## Screening crystals that contain lithium for a target effective electron mass

Among 12 crystals that contain lithium, one with an effective electron mass of 0.60 mₑ, within 0.02 mₑ, is sought. Calculations with r2SCAN+rVV10 in VASP 6.6.1 are run one candidate at a time.

For each candidate, earlier calculations provide the band gap. These values are given in the table.

| candidate | structure | band gap (eV) |
|---|---|---|
| Li2MgSnS4 | Pc | 3.0 |
| LiAlI4 | P-4m2 | 0.4 |
| LiInTe2 | P3m1 | 0.7 |
| NaLiTa2O6 | Amm2 | 3.0 |
| Li2TaNbO6 | C2 | 4.1 |
| Li2SbPO6 | R-3 | 3.1 |
| LiCdP | half-Heusler | 1.1 |
| LiInS2 | R-3m | 2.1 |
| LiYPCl | R3m | 2.2 |
| LiYSe2 | R-3m | 1.9 |
| LiAgCl2 | R-3m | 3.1 |
| LiYS2 | R-3m | 2.3 |

Earlier results for crystals that contain lithium show a trend. Those with a larger band gap mostly have a larger effective electron mass. We use this to guide the choice.

The search begins with LiYSe2. Its effective electron mass is 0.43 mₑ. Too low. A crystal with a larger band gap is next. LiYS2 has 2.3 eV and gives 0.46 mₑ. This is under the target. Next is Li2MgSnS4, with a larger band gap of 3.0 eV. The result is 0.47 mₑ. Since the value is too low, we move to a larger band gap. The candidate is Li2SbPO6 (3.1 eV), which gives 0.61 mₑ. This crystal meets the target. The search took four runs.